The goal is to find, among 14 crystals of three elements, a crystal whose mean nearest-neighbour distance is 2.804 Å to within 0.040 Å. The mean nearest-neighbour distance was computed with PBE in GPAW, candidate by candidate. The table lists the mean atomic mass of each candidate, which was known beforehand:

```
candidate     structure  mean atomic mass (u)
CaFe2O4             P-1                  30.8
CuSbTe2            R-3m                 110.1
LiScSn     half-Heusler                  56.9
LaIrSi3            I4mm                  83.1
B2AsN               R3m                  27.6
ZrSiO4             Cmmm                  30.6
Sr3SbN            Pm-3m                  79.7
Cd2SnO4            Pbam                  58.2
Al3In3Ni4          P2/m                  66.0
MgIn2Se4         spinel                  81.4
NaSbO3           P4/mbm                  38.5
K6AsP             P-6m2                  42.6
Si5GeN8            R-3m                  23.2
Zn2TeSe            R-3m                  84.3
```

Earlier results for crystals of three elements show that a higher mean atomic mass mostly goes with a larger mean nearest-neighbour distance, so that's a useful guide for picking the next candidate.

The first candidate is CaFe2O4, and its mean nearest-neighbour distance comes out at 1.941 Å. The value falls short, so the search moves to a higher mean atomic mass. Sr3SbN, with 79.7 u, comes out at 2.823 Å. This crystal fits 2.804 Å, which means the search is over after two runs.